At what biaxial strain in the (001) plane does LuYSi2O7 (C2) have a density of 5.01 g/cm³, within 0.01 g/cm³? PET-OMAD-S runs in UPET are used to find out. At -1.6, -0.8, 0, +0.8 and +1.6 % a run is possible, and at no other setting.

Run one: −0.8 %, giving 5.12 g/cm³. So far the result is too high, and stretching a crystal usually lowers its density. That points to 0 %, which gives 5.08 g/cm³.

By a linear estimate, the target lies near +1.40 %. The next run uses the nearest setting, +1.6 %, and returns 5.01 g/cm³. That is within the tolerance of the target, so the search ends.